At which thickness of a film with (100) faces does PtRu3 (Imm2) reach a surface energy of 3.01 J/m², within 0.01 J/m²? Runs with r2SCAN in the unnamed plane-wave code answer this. The grid of settings is fixed at 4.1, 5.4, 6.8 and 8.1 Å, so every run has to use one of these.

First run at 8.1 Å gives 3.10 J/m². Too high on the first run, which already used an extreme setting. The search can only continue on the opposite side. 5.4 Å gives 3.01 J/m². That meets the target of 3.01 J/m² within tolerance. Search closed after two runs.